Target: a formation energy of -0.1588 eV/atom, within 0.0100 eV/atom, among 11 crystals that contain phosphorus. Each candidate is calculated separately with PBEsol in ABINIT.

The candidates, with their mean atomic mass, which is known already:

```
candidate	structure	mean atomic mass (u)
Al2Ga2AsP3	Pm	45.2
GaBAsP	Pmm2	46.6
AlGaAsP	P3m1	50.7
Li8PH2N	I-4	8.5
AlGa2In2P5	R3m	55.1
AlBP2	Pmc2_1	24.9
Al3GaIn2As3P3	Cm	58.2
GaIn3SbP3	Pmm2	78.6
Ga5Sb4P	I-4	86.7
Ga4SbAs2P	Cm	72.7
In4AsP3	Cm	78.4
```

For crystals that contain phosphorus, previous results show the formation energy is mostly higher where the mean atomic mass is higher. We use this to pick the next candidate.

1. The first run is for Ga4SbAs2P: -0.2534 eV/atom.
2. Too low. Going to a higher mean atomic mass, I picked Ga5Sb4P (86.7 u), which gives -0.1630 eV/atom.

That matches the target of -0.1588 eV/atom, and the search is done after two runs.